We wish to determine the strain along [001] under uniaxial stress that brings the density of AlWMo2 (Ama2) to 11.02 g/cm³, to within 0.01 g/cm³. The calculations are made in VASP with PBEsol. In the present case, a calculation can be run at -2.4, -1.2, 0, +1.2 and +2.4 % only.

We begin at 0 % and obtain 11.13 g/cm³. The current value is too high. From physics we expect the following: stretching a crystal usually lowers its density. Following this, we continue with +1.2 % and obtain 11.08 g/cm³. A straight line through the last two results reaches the target at about +2.6 %. The nearest available setting is +2.4 %, which gives 11.02 g/cm³. This is within the tolerance of the target, so the search ends here after three runs.